Among 14 crystals that contain chromium, we look for one with a density of 4.27 g/cm³, to within 0.03 g/cm³. Each candidate is calculated in turn, with rigid-ion Morse in LAMMPS.

The table below gives the mean atomic mass of each candidate, which is known beforehand.

| candidate | mean atomic mass (u) |
|---|---|
| MnCr2O4 (spinel) | 32 |
| CrFeO3 (R-3) | 31 |
| CaCr4CoO8 (F-43m) | 31 |
| MgCr4CoO8 (F-43m) | 30 |
| CrFe3Co2O8 (R-3m) | 33 |
| Cr3FeO6 (R3) | 31 |
| Cr2CoO4 (spinel) | 32 |
| Cr2O3 (R-3c) | 30 |
| MgCr4NiO8 (F-43m) | 30 |
| LiCrO2 (C2/m) | 23 |
| Li4CrFe3O8 (P2/m) | 23 |
| CrFe3O6 (R3) | 32 |
| CrFeO3 (R32) | 31 |
| MgCr2O4 (Cmcm) | 27 |

The choice is guided by earlier results for crystals that contain chromium, in which those with a higher mean atomic mass mostly have a higher density.

Starting with CrFe3O6, we get 5.46 g/cm³. The value is too high. Going to a lower mean atomic mass, the next candidate is LiCrO2 at 23 u, giving 4.29 g/cm³. So this is the crystal we wanted, and the search ends here.